### Finding a crystal with a chosen Young's modulus among crystals that contain gallium

Our search covers 15 crystals that contain gallium. The target is a Young's modulus of 151.7 GPa with a tolerance of 7.0 GPa. Each step is one calculation with SevenNet-l3i5 in SevenNet.

Before we begin, it helps to see what is known. Earlier calculations give the following formation energies for the candidates.

```
candidate	structure	formation energy (eV/atom)
Mg2Sc2AlGaO8	Pm	-2.8881
AlGa3Cu4O8	C2/m	-1.5140
Ga4BiSb3	P-4m2	-0.0852
Ga3AsP2	P3m1	-0.3900
Ga2Cd4O7	P6_3/mmc	-1.2202
Al2Ga5InP8	I-4	-0.4516
GaW3C	Pm-3m	0.2473
Al2GaCd3Bi3Te3	Cm	-0.2049
Y2GaN3	P3m1	-1.0564
YAlGa	Cmcm	-0.5758
Zn2Al2GaInO8	C2/m	-2.0954
GaCu2Bi	P-6m2	0.0770
LaGaO3	C2/m	-2.6378
YSc4GaN6	P2/m	-1.5438
GaIn2BiO6	R3	-1.4752
```

Earlier results for crystals that contain gallium show that those with a higher formation energy mostly have a lower Young's modulus. We use this to guide the choice.

1. First in line is Zn2Al2GaInO8. The calculated Young's modulus is 201.4 GPa.
2. Too high. To bring the value down, we move to a higher formation energy. The next candidate is GaIn2BiO6 with -1.4752 eV/atom, and it gives 135.6 GPa.
3. Following the straight line through the last two results leads to a formation energy near -1.6270 eV/atom. The best match left is YSc4GaN6, at -1.5438 eV/atom. Its value is 283.9 GPa.
4. That is too high, so next we pick a crystal with a higher formation energy: AlGa3Cu4O8, at -1.5140 eV/atom. It gives 155.9 GPa.

This is within the tolerance of the target, so this crystal is the one we were looking for.